Problem: which of 14 crystals that contain titanium has a maximum zone-centre phonon frequency without LO shift of 806 cm⁻¹, within 20 cm⁻¹? We calculate the maximum zone-centre phonon frequency without LO shift one candidate at a time, with GFN1-xTB in tblite.

We already know the mean nearest-neighbour distance for every candidate from earlier calculations. They are collected in the following table.

```
candidate  structure  mean nearest-neighbour distance (Å)
Ti5C2N3         C2/m                               2.0838
TiMoSe2S2      P-6m2                               2.4923
TiWMo2Se8      P-6m2                               2.5456
HfTi7N8         P2/m                               2.0704
Ti2VC3          Immm                               2.0772
Ti3SeS2        P-6m2                               2.5608
HfTi3C2N2       Pmm2                               2.1010
Ti4C3N         Pm-3m                               2.1301
Ti3SiC4        P-43m                               1.9217
TiSi4GeN8        I-4                               1.7732
Ti3MoC4       I4/mmm                               2.1295
TiIn3N4        Pm-3m                               2.2905
TiSi4C5          R3m                               1.9228
Ti5MoC6         C2/m                               2.1205
```

We can use a trend found in earlier results for crystals that contain titanium. In these crystals, the maximum zone-centre phonon frequency without LO shift is mostly lower where the mean nearest-neighbour distance is larger. That guides our choice. The first candidate is HfTi3C2N2. Its maximum zone-centre phonon frequency without LO shift comes out as 575 cm⁻¹. We are below the target. We therefore move to a smaller mean nearest-neighbour distance. The candidate TiSi4GeN8 has 1.7732 Å and gives 799 cm⁻¹. This lies within the tolerance. The search therefore stops at this crystal.